In-plane stress of GaRu (CsCl type) versus biaxial strain in the (001) plane: search for a target value

The in-plane stress of GaRu (CsCl type) should reach -4.9 GPa, within 0.5 GPa. The biaxial strain in the (001) plane needed for this is found by r2SCAN calculations in VASP. Runs can be made at -1.5, -0.75, +0.75 and +1.5 % and at no other settings.

A first run at +0.75 % gives 2.3 GPa. The current value is too high, and more stretching needs more tensile stress. The search therefore moves to -1.5 %, which yields -5.1 GPa. This is within tolerance of the target, -4.9 GPa, and the search ends after two runs.